My aim in this section is to find the biaxial strain in the (0001) plane at which PbSb2O6 (P-31m) attains a density of 6.86 g/cm³, to within 0.01 g/cm³. The calculations were done with PET-MAD-S 1.6, using UPET. The available data are limited to the settings -1, 0, +1 and +2 %.

The run at 0 %, with which I began, gives 6.79 g/cm³. The value so far is too low. Since stretching a crystal usually lowers its density, I move to −1 %, which gives 6.86 g/cm³. This meets the target of 6.86 g/cm³ within the tolerance, which concludes the search.